## Finding a target formation energy among crystals that contain germanium

Among 12 crystals that contain germanium, I searched for one with a formation energy within 0.1000 eV/atom of -0.6173 eV/atom, calculating the candidates one at a time with SevenNet-l3i5+D3(BJ) in SevenNet.

The table below lists the mean nearest-neighbour distance of each candidate, taken from earlier calculations.

| candidate | mean nearest-neighbour distance (Å) |
|---|---|
| GeSnBi4Te8 (Cm) | 3.03 |
| In4GeO8 (C2/m) | 2.02 |
| Si2GeSnO8 (C2) | 1.68 |
| GeSeS (P3m1) | 2.47 |
| GeSn2N4 (Pm) | 1.95 |
| SiGeS4 (P-4m2) | 2.20 |
| Sc2TiGeO7 (Cmc2_1) | 1.90 |
| HfSi2GeN4O2 (P1) | 1.73 |
| CeCuGeH (P-3m1) | 2.13 |
| Si2GeSn3N8 (Cm) | 1.92 |
| SiGeO4 (P2) | 1.66 |
| Zr6TiGeO16 (C2) | 1.97 |

For crystals that contain germanium, earlier results indicate that a larger mean nearest-neighbour distance mostly goes with a higher formation energy, and I chose the candidates with this in mind.

A first run for SiGeO4 gives -2.2267 eV/atom.

The result lies below the target, so the next candidate was SiGeS4, with a larger mean nearest-neighbour distance of 2.20 Å. Its result is -0.5446 eV/atom.

I therefore take this crystal as the answer to the search, after two runs in total.